This section searches for the biaxial strain in the (001) plane that brings the Poisson's ratio of Na2PtH4 (I4/mmm) to 0.2682, within 0.0010. All runs use PBEsol in Quantum ESPRESSO. The calculations are possible at -1, 0, +1 and +2 % and at no other setting.

The search starts at 0 %, where the result is 0.2747. The value lies above the target. Since a single run does not tell us the direction, we try −1 % next and obtain 0.2820. A straight line through the last two runs reaches the target at about +0.9 %. The nearest available setting is +1 %, which gives 0.2679. This lies within the tolerance of the target, so the search ends after three runs.